To find which of 11 films with (11-20) faces reaches a surface energy of 2.986 J/m² within 0.080 J/m², the candidates are calculated in turn with MACE-MPA-0 in MACE.

The following table gives the mean nearest-neighbour distance of the candidates, as obtained in earlier calculations.

| candidate | crystal structure | film | mean nearest-neighbour distance (Å) |
|---|---|---|---|
| Tl3ICl2(11-20) | P-6m2 | 6.9 Å | 3.0201 |
| HfB2(11-20) | P6/mmm | 9.4 Å | 1.9868 |
| AlNiCu(11-20) | P3m1 | 4.0 Å | 2.4108 |
| CsRbI2(11-20) | R-3m | 13.5 Å | 3.7205 |
| AlInSbAs(11-20) | P3m1 | 10.8 Å | 2.5596 |
| Al2PN(11-20) | P3m1 | 12.2 Å | 1.9937 |
| Ta2W2CN3(11-20) | P3m1 | 4.4 Å | 2.0440 |
| HfVN2(11-20) | P-6m2 | 4.4 Å | 2.0024 |
| HfCdO3(11-20) | R3c | 5.5 Å | 2.0483 |
| Al2SbP(11-20) | R3m | 16.6 Å | 2.4339 |
| Zr2AuIrSn2(11-20) | R3m | 6.8 Å | 2.7361 |

Earlier results for films with (11-20) faces show that those with a larger mean nearest-neighbour distance mostly have a lower surface energy. The next candidate is chosen with this in mind.

1. The search begins with Al2PN(11-20), which gives 0.477 J/m².
2. Since the value is too low, a candidate with a smaller mean nearest-neighbour distance is chosen next. This is HfB2(11-20), whose mean nearest-neighbour distance is 1.9868 Å, and its result is 3.007 J/m².

The search is complete after two runs, because this crystal matches the target within the tolerance.